Which biaxial strain in the (0001) plane brings the volume per atom of MoS2 (R3m) to 17.131 Å³, within 0.030 Å³, was established by successive LDA calculations with GPAW. Only the settings 0, +0.75, +1.5 and +2.25 % can be examined, as the runs are restricted to these values.

The value obtained at +2.25 %, the starting point, is 17.303 Å³. Because stretching a crystal usually gives it more volume, a result that is too high points to the side of the range where +0.75 % lies, and the run at that setting gave 16.969 Å³. A straight line through the last two results reaches the target at about +1.48 %. The nearest available setting is +1.5 %, which gives 17.135 Å³. That result falls within the tolerance, which brought the search to an end.

The runs described above are listed in the following table in the order in which they were carried out.

```
strain (%)  volume per atom (Å³)
2.25                      17.303
0.75                      16.969
1.5                       17.135
```